Which of 10 crystals of space group R3m has a mean nearest-neighbour distance of 2.3936 Å, within 0.0200 Å? Candidates are calculated one at a time with MACE-MPA-0+D3(BJ) using MACE. Below is the mean atomic mass of each candidate, known before the search.

| candidate | mean atomic mass (u) |
|---|---|
| Sc2Zn2CdO6 | 39.0 |
| ScInN2 | 46.9 |
| KNbS3 | 45.6 |
| Al4SbAsP2 | 45.8 |
| Ga4SbAsP2 | 67.2 |
| In4SbAsP2 | 89.7 |
| In4Se3S | 91.0 |
| Al2Ga3N5 | 33.3 |
| YAlO3 | 32.8 |
| MgZn3CdTe5 | 97.1 |

Among crystals of space group R3m, a higher mean atomic mass usually goes with a larger mean nearest-neighbour distance. The search uses this to pick the next candidate. The first candidate is Sc2Zn2CdO6. Its mean nearest-neighbour distance comes out as 2.0317 Å. The value is too low. The next crystal, Ga4SbAsP2, has a higher mean atomic mass of 67.2 u. The result is 2.4032 Å. This matches the target of 2.3936 Å within the tolerance. The search ends with this crystal.